Dependence of the volume per atom of ZnHgTeSe (P3m1) on the biaxial strain in the (11-20) plane and choice of a working point

The question here is which biaxial strain in the (11-20) plane gives ZnHgTeSe (P3m1) a volume per atom of 29.341 Å³, to within 0.070 Å³. Calculations with PBEsol, run in VASP 6.6.1, are used to answer it. We can perform runs at -1.5, 0, +1.5 and +3 %, but at no other settings.

Run 1 is made at -1.5 %. It gives 27.966 Å³. The value so far is too low. Since stretching a crystal usually gives it more volume, the next run moves to 0 %, which gives 28.382 Å³.

Assuming a straight-line dependence through the last two runs, the target would be met at about +3.5 %. At +3 %, the nearest available setting, the result is 29.328 Å³. The deviation from the target is now within the tolerance. The search therefore ends after three runs.

The following table gathers the runs described so far, listed in the sequence in which they were performed.

\begin{tabular}{lr}
\hline
strain (\%) & volume per atom (Å³) \\
\hline
-1.5 & 27.966 \\
0 & 28.382 \\
3 & 29.328 \\
\hline
\end{tabular}